This search covers 10 films with (11-20) faces. We seek an ionisation energy of 5.4 eV within 0.1 eV. Each candidate is calculated in turn with LDA in Quantum ESPRESSO. Structural relaxation was done separately, with r2SCAN.

Earlier calculations provide the following values of band gap.

\begin{tabular}{lrrr}
\hline
candidate & crystal structure & film & band gap (eV) \\
\hline
Si3Sn(11-20) & P3m1 & 8.0 Å, H-capped & 1.399 \\
Cd2TeSe(11-20) & P3m1 & 8.9 Å & 1.350 \\
Si6GeC(11-20) & R3m & 3.7 Å & 0.551 \\
MgScGaO4(11-20) & R3m & 6.6 Å & 3.197 \\
Ca2BrN(11-20) & R-3m & 7.3 Å & 1.188 \\
InAlN2(11-20) & R3m & 9.9 Å & 0.853 \\
Al3AsPN(11-20) & P3m1 & 5.5 Å & 0.650 \\
K2PtC2(11-20) & P-3m1 & 10.2 Å & 0.610 \\
ZnCdO2(11-20) & R3m & 6.9 Å & 0.840 \\
CsClO3(11-20) & R3m & 12.7 Å & 5.239 \\
\hline
\end{tabular}

For films with (11-20) faces, band gap and ionisation energy mostly rise together in earlier results. A larger band gap therefore suggests a higher ionisation energy.

For ZnCdO2(11-20), the first candidate, the ionisation energy is 6.1 eV.

This is too high, so a crystal with a smaller band gap is next: Si6GeC(11-20), with 0.551 eV. It gives 5.2 eV.

A linear estimate from the last two results points to a band gap near 0.615 eV. The closest remaining candidate is K2PtC2(11-20) (0.610 eV). Its result is 2.6 eV.

The result for K2PtC2(11-20) moved away from the target, against the rule of thumb. So band gap is not all that counts. The search goes on. Since the value is too low, we try Al3AsPN(11-20). Its band gap of 0.650 eV is larger. The result is 5.4 eV.

The result is close enough to 5.4 eV, so this is the crystal looked for.